**Debye temperature of crystals of three elements: search for a target value**

The task is to find which of 10 crystals of three elements has a Debye temperature of 231.1 K, within 10.0 K. The Debye temperature is calculated for one candidate at a time with MACE-MPA-0 in MACE 0.3.16.

Values of mean nearest-neighbour distance for each candidate, from earlier calculations, are listed below.

| candidate | mean nearest-neighbour distance (Å) |
|---|---|
| Si6SnPb (R3m) | 2.46 |
| ZnTeO4 (Pnma) | 1.88 |
| Fe2CoPt (P2/m) | 2.61 |
| SrLiSn (P6_3/mmc) | 3.13 |
| CrAl2B6 (R-3m) | 1.89 |
| MgSnTe2 (P4/mmm) | 3.10 |
| FeCo5Pt6 (Cmmm) | 2.67 |
| GaIn10Sn (C2) | 3.27 |
| MnRuP2 (Pmn2_1) | 2.31 |
| SrCd2As2 (P-3m1) | 2.85 |

For crystals of three elements, earlier results indicate that a larger mean nearest-neighbour distance mostly goes with a lower Debye temperature. The next candidate is chosen on this basis. For Si6SnPb, the first candidate, the calculated Debye temperature is 272.0 K. The result exceeds the target. The next candidate has a larger mean nearest-neighbour distance: Fe2CoPt (2.61 Å), which gives 318.6 K. Contrary to expectation, Fe2CoPt lies further from the target. Factors other than the mean nearest-neighbour distance evidently matter, and the search goes on. Since the value is above the target, SrCd2As2 is chosen next for its larger mean nearest-neighbour distance of 2.85 Å. It yields 233.0 K. With this result the target of 231.1 K is met. This is the crystal sought.